**Tuning the mean nearest-neighbour distance of ZnGeN2 (P2_1/c) by thickness of a film with (010) faces**

Target: a mean nearest-neighbour distance of 1.891 Å for ZnGeN2 (P2_1/c), within 0.002 Å. Setting varied: thickness of a film with (010) faces. Method: PET-OMat-S in UPET 0.3.1. Values are available at 6.4, 9.6, 12.7 and 15.9 Å. Other settings have no entries.

Run 1 is at 6.4 Å. The result is 1.855 Å. The first run used a setting at one end of the range. Its result was too low. Only settings on one side are left. The next run uses 12.7 Å and gives 1.887 Å. Moving further in the same direction, we run at 15.9 Å. This gives 1.892 Å. This matches the target of 1.891 Å within the tolerance. The search stops after three runs.